Suppose we need the strain normal to the plane of ZnCdO2 (P3m1) to be 1.503 %, within 0.200 %. We find the biaxial strain in the (0001) plane that achieves this by calculating with PBEsol in VASP at one setting after another. The calculations can only be run at the following settings: -2, -1, +1 and +2 %.

To start, we try -2 %, which gives 1.892 %. The result so far is too high. Since a crystal that is stretched in a plane usually gets thinner across it, the next setting should lie on the side that corrects this, so we ran +1 %, which gave -0.996 %. The results at -2 % and +1 % bracket the target. A run at -1 %, between the two, gives 0.959 %. Neither -2 % nor -1 % gives a result within the tolerance, although the target of 1.503 % lies between them and they are neighbours among the available settings. We therefore take -2 % as the closest, with 1.892 %. If the result changed linearly between the two, the target would be reached at about -1.6 %.